A search over the biaxial strain in the (0001) plane for the Fermi velocity of MnN (wurtzite)

At which biaxial strain in the (0001) plane does the Fermi velocity of MnN (wurtzite) come to 2.648 ×10⁵ m/s, within 0.010 ×10⁵ m/s? This is determined here with PBEsol calculations carried out in Quantum ESPRESSO. Only the settings -1, 0, +1 and +2 % are available for the runs.

The search begins at 0 %, where the result is 2.787 ×10⁵ m/s.

With the value above the target and only one run available, it is not clear in which direction to proceed, so the setting is tried at +2 % as well. This gives 2.927 ×10⁵ m/s.

The result moved away from the target rather than towards it. A run on the other side, at -1 %, gives 2.650 ×10⁵ m/s.

This run, at -1 %, reaches the target with 2.650 ×10⁵ m/s, and the search concludes after three runs.